Target: a mean nearest-neighbour distance of 2.7281 Å (tolerance 0.0008 Å) for Cd2FeAgTe4 (Cm), to be reached by adjusting the biaxial strain in the (001) plane. Method PBE, code SIESTA. Runs are possible at 0, +1, +2 and +3 % only.

The first run, at 0 %, gives 2.7187 Å. Stretching a crystal usually moves its atoms apart. With the value too low, +1 % is the next setting, and it yields 2.7223 Å.

A linear estimate from the last two runs puts the target near +2.6 %. The next run is at +3 %, the closest setting available, and gives 2.7349 Å. A straight line through the last two runs reaches the target at about +1.9 %. The nearest available setting is +2 %, which gives 2.7277 Å. This is within the tolerance, and the search ends after four runs.